This search looks for the pressure that gives AlP (zinc blende) a minimum direct gap of 4.541 eV, within 0.020 eV. All runs use B3LYP in Quantum ESPRESSO 7.5. Geometry relaxation was done separately, using PBE. The available settings are 0, 1, 2 and 3 GPa. No others can be run.

Starting point: 0 GPa. Result: 4.415 eV. An extreme setting was used for the first run. The value it gave was too low. The search can only move one way from there. 1 GPa came next. It gave 4.529 eV. This is within the tolerance. The search ends here.